### Selecting from crystals of four elements by formation energy

The question here is which of 14 crystals of four elements has a formation energy of -2.62 eV/atom, within 0.10 eV/atom. The formation energy is calculated one candidate at a time with PBE in Quantum ESPRESSO. The following table lists the mean nearest-neighbour distance of each candidate, taken from earlier calculations.

| candidate | structure | mean nearest-neighbour distance (Å) |
|---|---|---|
| CdRh2GePb2 | Fmm2 | 2.769 |
| RbLiTa2O6 | R32 | 2.131 |
| Y3Sc2AlN6 | P3m1 | 2.306 |
| KLaSn2O6 | P4/mmm | 2.210 |
| Ba2TiPbO6 | Amm2 | 2.141 |
| AlGa3In3Sb7 | R3m | 2.729 |
| CoCuSeO | R3m | 2.005 |
| Ba2LaRuO6 | R-3 | 2.181 |
| ZnCdHgTe3 | Cm | 2.745 |
| KNaH2S2 | Pm | 1.861 |
| GaBiTeO2 | I4mm | 2.383 |
| Sc2AlGaO6 | R3 | 1.954 |
| Sr2ZrSnO6 | P4/mbm | 2.191 |
| Na2TaNbO6 | Pmm2 | 2.070 |

The choice of candidates is guided by earlier results for crystals of four elements, in which a larger mean nearest-neighbour distance mostly came with a higher formation energy.

The first candidate is CdRh2GePb2, and its formation energy comes out as -0.07 eV/atom. The result lies above the target. We therefore move to a smaller mean nearest-neighbour distance and calculate Na2TaNbO6 (2.070 Å), which yields -2.57 eV/atom. This is within the tolerance: Na2TaNbO6 has a value of -2.57 eV/atom.